Finding the biaxial strain in the (001) plane at which ScNbSi2O8 (I-4m2) reaches a wanted effective hole mass

This search targets an effective hole mass of 2.233 mₑ (within 0.002 mₑ) for ScNbSi2O8 (I-4m2), varying the biaxial strain in the (001) plane. All runs use RPBE in SIESTA 5.4.2. Before the calculations, the structures were relaxed using PBE. Runs can be performed at 0, +1.2, +2.4 and +3.6 %, but not at any intermediate setting.

Our first run is at 0 % and gives 2.468 mₑ. Starting from an extreme setting, the first result came out too high. This leaves the settings on one side only, and the next run, with +2.4 %, yields 2.236 mₑ. Not far enough yet. Continuing to +3.6 % gives 2.232 mₑ. The target is met at +3.6 %, with 2.232 mₑ, after three runs.